For AlGaO3 (Cm), the aim is to locate the strain along [001] under uniaxial stress at which the transverse strain equals −0.43 % within 0.06 %. The runs below were done with PET-MAD-S 1.6 in UPET 0.3.1. For this question the available runs cover -2, -1, +1 and +2 % only.

At −1 %, the starting point, the calculation yields 0.29 %. The value so far is too high, and since a crystal that is stretched in one direction usually shrinks across it, the next setting to try is +1 %, which gives −0.27 %. A straight line through the last two runs reaches the target at about +1.6 %. The nearest available setting is +2 %, which gives −0.55 %. No available setting reaches the target of −0.43 % within the tolerance. It falls between the results of the neighbours +1 % and +2 %, of which +2 %, with −0.55 %, is the closer. Joining the two results with a straight line puts the target at approximately +1.6 %.